**Adjusting volume per atom to reach a chosen pressure in IrS (zinc blende)**

Calculations with PBE in VASP were used to find the volume per atom that brought the pressure of IrS (zinc blende) to −5.2 GPa, within 0.8 GPa. Only the settings 17.319, 17.96, 18.327, 18.348 and 19.06 Å³ were available for runs.

A first calculation at 17.96 Å³ gave 3.8 GPa.

Since the value was too high and a smaller volume means a higher pressure, the setting was moved to 18.348 Å³. That run gave 0.4 GPa.

Fitting a straight line to the last two runs gave about 18.987 Å³. The closest setting on hand, 19.06 Å³, was run next and gave −5.1 GPa.

The search ended here, since the result was inside the tolerance. Total: three runs.